Calculations with VASP at the BEEF-vdW level are employed to determine the biaxial strain in the (110) plane at which the density of CdCu2SnTe4 (I-42m) equals 5.470 g/cm³ within 0.020 g/cm³. Calculations are available only at -2.4, -1.2, 0, +1.2 and +2.4 %, so the answer has to be drawn from these settings.

The opening run is made at 0 % and returns 5.622 g/cm³. The result so far was too high, and since stretching a crystal usually lowers its density, the next run used +2.4 %, which gave 5.456 g/cm³. As this result falls within the tolerance around the target of 5.470 g/cm³, the search stopped at this point. An interpolation between the runs places the exact value of 5.470 g/cm³ at about +2.20 %.